Target: an effective hole mass of 1.744 mₑ within 0.080 mₑ, among 14 crystals that contain yttrium. Each candidate is calculated in turn with PBEsol in the unnamed code.

The minimum direct gap of each candidate is known from earlier calculations:

```
candidate,structure,minimum direct gap (eV)
YAl2InO6,Cm,2.73
La4Y2O9,R3,4.02
YAlBN3,P3m1,2.11
YAl3Ga2N6,Cm,2.63
Y2ScAlN4,Cm,1.10
Y6AlGaN8,C2/m,0.75
YScIn2N4,R-3m,1.93
Y2Si2Se7,C2/m,0.96
YScO3,Pmn2_1,2.24
Lu4Y2O9,R3,4.07
Y3Ga2InN6,P3m1,0.93
YGa2In3N6,P3m1,0.82
YScAl2O6,I-42m,3.02
LuYAl2O6,I-42m,3.76
```

The choice is guided by earlier results for crystals that contain yttrium: where the minimum direct gap is larger, the effective hole mass is mostly larger as well.

For Y3Ga2InN6, the first candidate, the effective hole mass is 0.655 mₑ. This is too low, so a crystal with a larger minimum direct gap comes next: YAl2InO6, with 2.73 eV. It gives 1.738 mₑ. The result is within the tolerance, and this crystal is the one sought.